At which biaxial strain in the (0001) plane does the mean nearest-neighbour distance of Hg2SeS (P3m1) come to 2.621 Å, within 0.001 Å? This was determined from PBE calculations performed in CP2K. Runs are available at -2.25, -1.5, -0.75 and 0 % and at no other settings.

The first run was performed at 0 % and gave 2.636 Å. It is known that stretching a crystal usually moves its atoms apart. With the current value too high, the search moved to −0.75 %, where the result was 2.629 Å. A linear estimate based on the last two runs places the target near −1.61 %. We therefore calculated at −1.5 %, the closest available setting, and obtained 2.621 Å. With this value inside the tolerance, the search was concluded.